A series of r2SCAN+D3(BJ) calculations with VASP was used to identify the biaxial strain in the (11-20) plane at which the minimum direct gap of MgCdSn2O6 (R3) comes to 2.31 eV, within 0.01 eV. Structural relaxation had been carried out beforehand using PBE. Calculations are available only at the following settings: -2.4, -1.2, 0, +1.2 and +2.4 %.

The first run, at 0 %, gives 2.28 eV. This lies below the target. A second run at +1.2 %, needed to determine the direction of change, yields 2.19 eV. The previous change moved the value away from the target. A run on the opposite side, at -1.2 %, yields 2.31 eV. The result is within the tolerance, so no further runs were required.